At what strain along [010] under uniaxial stress does the Fermi velocity of TiPtSi2 (Pmmm) come to 4.744 ×10⁵ m/s, within 0.020 ×10⁵ m/s? To answer this, we carried out PBEsol calculations with SIESTA. The setting can take only the values -3, -2, -1 and 0 %, and no other values were available for the calculations.

We started at 0 %, which gives 4.569 ×10⁵ m/s. Because the first run was made at an extreme setting and its value came out too low, the search can move in one direction only. With -1 %, the result is 4.641 ×10⁵ m/s.

The linear estimate based on the last two runs is about -2.4 %. At -2 %, the nearest setting available, the result is 4.749 ×10⁵ m/s. That result lies within the tolerance, so the search stops after three runs.